Among 10 films that contain selenium, we look for one whose ionisation energy comes to 6.2 eV within 0.1 eV, calculating the ionisation energy with HSE06@PBE in GPAW for one candidate after another. Before these calculations were made, the structures had been relaxed with a different method, PBE. The table below gives the band gap of every candidate, taken from earlier calculations.

```
candidate          crystal structure    film  band gap (eV)
Cd3SeS2(11-20)                  P3m1   4.3 Å            2.9
GaAgSe2(110)                   I-42d   6.4 Å            2.5
Ge2SnTeSe2(11-20)               P3m1   8.3 Å            1.2
Pb2TeSe(11-20)                  R-3m   9.0 Å            1.5
Ge3TeSeS(010)                     Cm   8.0 Å            1.1
Cd3TeSeS(010)                   Imm2   6.6 Å            1.9
CdSe(110)                zinc blende  13.2 Å            1.8
ZnCd2Se3(100)                  I-4m2   6.4 Å            2.3
GeSn2Te2Se(010)               P2_1/m   8.7 Å            1.0
Zn3Se2S(11-20)                  P3m1   6.0 Å            3.1
```

For films that contain selenium, earlier results suggest a simple guide: a larger band gap usually comes with a higher ionisation energy. The choice of candidates follows this rule.

The search starts with Pb2TeSe(11-20), and the result is 5.1 eV. The value is below the target, and the next candidate is therefore GaAgSe2(110), whose band gap of 2.5 eV is larger. Its result is 6.4 eV. Taking the last two results as lying on a straight line, one expects the target near a band gap of 2.3 eV. We therefore calculate ZnCd2Se3(100), whose band gap of 2.3 eV is the closest left, and obtain 6.2 eV. This is the crystal that was sought, and the search ends here.